For GaCuW2O8 (P2), we look for the biaxial strain in the (100) plane that brings the volume per atom to 11.439 Å³, within 0.010 Å³. The runs are done with CHGNet 0.3.0 in the chgnet package. Runs can only be done at -1.5, -0.75, 0, +0.75 and +1.5 %. Nothing in between is available.

The search begins at −1.5 %, with a result of 11.136 Å³. The value so far is too low. Since stretching a crystal usually gives it more volume, the next run moves to 0 %, which gives 11.289 Å³. The linear estimate from the last two runs puts the target near +1.47 %. We run at +1.5 %, the closest setting, and obtain 11.433 Å³. This meets the tolerance, which ends the search after three runs.